## Biaxial strain in the (110) plane needed for a target density of Y3InC (Pm-3m)

This search varies the biaxial strain in the (110) plane for Y3InC (Pm-3m). The target density is 5.709 g/cm³, within 0.020 g/cm³. Each run is a calculation with PBEsol in CP2K. Runs are possible only at -2.4, -1.2, 0, +1.2 and +2.4 %.

The first run, at 0 %, gives 5.613 g/cm³.

The value so far is too low. Since stretching a crystal usually lowers its density, the next setting is −2.4 %. It gives 5.817 g/cm³.

The last two runs define a straight line. It meets the target near −1.1 %. The closest setting is −1.2 %, which gives 5.715 g/cm³.

The target 5.709 g/cm³ is met within the tolerance. The search ends here.

The runs are collected in the table below. The order is that of execution.

```
strain (%),density (g/cm³)
0,5.613
-2.4,5.817
-1.2,5.715
```